To find the biaxial strain in the (001) plane for which the density of Fe3CoNi2 (P4/mmm) is 8.378 g/cm³ (within 0.008 g/cm³), I ran a series of SevenNet-0 calculations in SevenNet. Only -1, 0, +1 and +2 % can be used as settings.

At 0 %, the first calculation yields 8.435 g/cm³. At this point the result was too high. It is known that stretching a crystal usually lowers its density, so the next run used +2 % and gave 8.334 g/cm³.

A linear estimate from the last two points gives about +1.1 %, so I chose the nearest available setting, +1 %. This yields 8.379 g/cm³. This is within the tolerance of the target, so I stopped the search here.

The following table gives the complete sequence of runs described above.

| strain (%) | density (g/cm³) |
|---|---|
| 0 | 8.435 |
| 2 | 8.334 |
| 1 | 8.379 |